Calculations with MACE-MPA-0 in MACE 0.3.16 are used to find out which strain along [001] under uniaxial stress brings the transverse strain of GeSn2N4 (P2_1/m) to 0.61 %, to within 0.06 %. Only a fixed set of settings is available for the runs, namely -2, -1, +1 and +2 %.

Starting at -1 %, the calculated value is 0.31 %. The current result is too low. From physics it is known that a crystal that is stretched in one direction usually shrinks across it. Following this, the next run used -2 % and gave 0.64 %.

This result is close enough to the target of 0.61 %, and the search stops after two runs. If the runs are interpolated, the setting for exactly 0.61 % comes out as about -1.91 %.